There are 12 silicon-doped crystals that contain oxygen to choose from. We look for one with a substitution energy of 1.360 eV, within 0.200 eV. The substitution energy is calculated with PET-OMat-S in UPET 0.3.1, one candidate at a time.

The table below lists the change in volume per atom of each candidate from earlier calculations.

\begin{tabular}{lrrr}
\hline
candidate & crystal structure & defect & change in volume (\%) \\
\hline
GePbB2O6 & R-3 & Si-doped, cell of 40 atoms & 1.76 \\
BPO4 & I-4 & Si-doped, cell of 30 atoms & 5.59 \\
In2Ge2O7 & C2/m & Si-doped, cell of 33 atoms & -5.07 \\
LaYAl2O6 & R32 & Si-doped, cell of 40 atoms & -0.92 \\
AlGaO3 & R-3 & Si-doped, cell of 40 atoms & -0.93 \\
Li3PO4 & Pmn2\_1 & Si-doped, cell of 32 atoms & 1.31 \\
Cu2GeO4 & I4\_1/amd & Si-doped, cell of 28 atoms & -1.00 \\
In2O3 & R-3c & Si-doped, cell of 30 atoms & -2.99 \\
GaInCu2O4 & P-3m1 & Si-doped, cell of 32 atoms & -1.48 \\
AlInO3 & R32 & Si-doped, cell of 40 atoms & -2.31 \\
Zr2HfTiO8 & Pm & Si-doped, cell of 48 atoms & 2.46 \\
CdGeO3 & R-3c & Si-doped, cell of 40 atoms & -1.53 \\
\hline
\end{tabular}

Earlier results for silicon-doped crystals that contain oxygen show a trend. Those with a larger change in volume per atom mostly have a higher substitution energy. We use this to choose the next candidate.

1. We start with Si-doped AlInO3. The result is -1.563 eV.
2. Too low. We move to a larger change in volume per atom and choose Si-doped GePbB2O6 (1.76 %). The result is 0.630 eV.
3. By a straight line through the last two results, we need a change in volume per atom of about 3.11 %. Si-doped Zr2HfTiO8 has 2.46 %, the nearest value left. Its result is 1.528 eV.

The value agrees with 1.360 eV within the tolerance. So this crystal is the one we wanted.